## Finding the biaxial strain in the (0001) plane that gives Zn2TeS (R3m) the wanted bulk modulus

For Zn2TeS (R3m), the aim was to find the biaxial strain in the (0001) plane at which the bulk modulus reaches 58 GPa, to within 1 GPa. The calculations were made with PBEsol in Quantum ESPRESSO 7.5. Runs are possible only at the following settings: 0, +0.75, +1.5 and +2.25 %.

I began at 0 %, which gave 61 GPa. With the extreme setting of the first run giving too high a result, every remaining candidate lay on a single side of it. Of these, +1.5 % was tried next, and the calculation returned 55 GPa. The last two runs, joined by a straight line, suggest about +0.75 %. At +0.75 %, the nearest setting available, the result was 58 GPa. With this result the target is met within the tolerance, after three runs.

For completeness, the table below gives every run, in the order in which it was carried out.

| strain (%) | bulk modulus (GPa) |
|---|---|
| 0 | 61 |
| 1.5 | 55 |
| 0.75 | 58 |